The question is which biaxial strain in the (0001) plane brings the band gap of B2SbP (R3m) to 0.46 eV, within 0.01 eV. Calculations with PBEsol in Quantum ESPRESSO answer it. The set of possible settings is limited to 0, +1, +2 and +3 %.

At +1 %, the first result is 0.37 eV.

The result lies below the target. With one point, the trend is unknown. The next run, at +3 %, gives 0.48 eV.

One result is above the target, the other below: at +1 % and +3 %. The next run, at +2 %, lies between them. It yields 0.43 eV.

The search ends without a match. The target of 0.46 eV lies between the results for +2 % and +3 %. Both results fall outside the tolerance. +3 % comes closest, with 0.48 eV. Linear interpolation puts the target at about +2.6 %.